**Target density of states near the Fermi level among crystals of space group Cmmm that contain iridium**

Among 8 crystals of space group Cmmm that contain iridium, one with a density of states near the Fermi level of 1.05 states/eV per atom, within 0.02 states/eV per atom, is sought. Candidates are calculated one at a time with PBE in Quantum ESPRESSO.

Known mean atomic mass of the candidates:

```
candidate  mean atomic mass (u)
CuIr                      127.9
IrWO4                      73.3
IrSO                       80.1
PtIrO4                     75.2
TiIrO4                     50.7
RhIrO4                     59.9
IrSnO4                     62.5
TaIrO4                     72.9
```

The choice is guided by earlier results for crystals of space group Cmmm that contain iridium: where the mean atomic mass is higher, the density of states near the Fermi level is mostly higher as well.

1. Starting with RhIrO4 gives 0.54 states/eV per atom.
2. The result is too low, so IrSO follows, with a higher mean atomic mass of 80.1 u. It yields 0.57 states/eV per atom.
3. Too low. Next is CuIr, whose mean atomic mass is higher at 127.9 u, giving 1.04 states/eV per atom.

This crystal meets the target 1.05 states/eV per atom within the tolerance and ends the search after three runs.